Our target is a net spin moment per atom of 0.86 μB for YNi5 (P6/mmm), within 0.05 μB. We vary the share of Ni replaced by Co and calculate each setting with PBEsol in Quantum ESPRESSO. At present the workflow accepts just the settings 0, 20, 60, 80 and 100 %.

The first run, at 0 %, gives 0.25 μB. Because the first run starts at the end of the available range and falls short of the target, the search continues only on the remaining side. Setting 20 % follows and yields 0.46 μB.

A straight line through the last two runs reaches the target at about 58 %. The nearest available setting is 60 %, and it gives 0.84 μB. This falls within the tolerance, which completes the search in three runs.